# A search of crystals of three elements for a prescribed minimum direct gap

Among 10 crystals of three elements, one is sought whose minimum direct gap equals 1.1 eV to within 0.2 eV. Candidates are calculated in turn with PBE, using VASP. Before these calculations, the structures were relaxed with a different method, r2SCAN.

Known in advance for all candidates is the mean atomic mass, as listed here:

```
candidate	structure	mean atomic mass (u)
AlIn3N4	Pc	53.4
Al2GaAs3	Imm2	58.1
ScAlN2	I-42d	25.0
Y2Si2O7	P2_1/c	31.5
Cs2PdF6	Fm-3m	54.0
ZnSiN2	R-3m	30.4
Li3TaO4	Pmn2_1	33.2
Sc2GaN3	Cmc2_1	33.6
YAl2N3	P2_1/m	30.8
Ba3In2O6	I4/mmm	67.1
```

Within crystals of three elements, earlier calculations show that a smaller minimum direct gap mostly accompanies a higher mean atomic mass. Candidates are chosen with this in mind.

Starting with ScAlN2, one obtains a minimum direct gap of 2.7 eV. The value lies above the target. The search therefore turns to Sc2GaN3, whose mean atomic mass of 33.6 u is higher, and obtains 1.0 eV. This value agrees with the target of 1.1 eV within the tolerance, so this crystal is the one sought.